## Searching crystals of space group P-6m2 that contain oxygen for a wanted band gap

The goal is to find, among 13 crystals of space group P-6m2 that contain oxygen, one with a band gap of 4.121 eV to within 0.200 eV. We compute the band gap candidate by candidate, using r2SCAN in the unnamed code. We can write down the formation energy for each candidate, since earlier calculations already give it:

<table>
<tr><th>candidate</th><th>formation energy (eV/atom)</th></tr>
<tr><td>SnSiO4</td><td>-2.146</td></tr>
<tr><td>ZnIn2PbO6</td><td>-1.357</td></tr>
<tr><td>Sc2AlInO6</td><td>-3.095</td></tr>
<tr><td>ZnIn2SnO6</td><td>-1.612</td></tr>
<tr><td>LuSc2AlO6</td><td>-3.548</td></tr>
<tr><td>ZnGa2PbO6</td><td>-1.200</td></tr>
<tr><td>Mg2ZnO3</td><td>-2.466</td></tr>
<tr><td>YGaIn2O6</td><td>-2.256</td></tr>
<tr><td>ZnAl2PbO6</td><td>-1.635</td></tr>
<tr><td>Sc2CdSnO6</td><td>-2.441</td></tr>
<tr><td>Y2GaInO6</td><td>-2.908</td></tr>
<tr><td>Al2CO</td><td>-1.392</td></tr>
<tr><td>YSc2AlO6</td><td>-3.492</td></tr>
</table>

So for crystals of space group P-6m2 that contain oxygen, earlier results say the formation energy and the band gap mostly move in opposite directions. A higher formation energy tends to mean a smaller band gap, and we pick on that basis.

The first candidate is Mg2ZnO3, and it gives 2.481 eV. Below the target. Next is Sc2AlInO6, whose formation energy is lower at -3.095 eV/atom, giving 3.023 eV. The result lies below the target. The next candidate therefore has a lower formation energy, namely LuSc2AlO6 at -3.548 eV/atom, and gives 4.011 eV. That matches 4.121 eV, so the search ends here after three runs.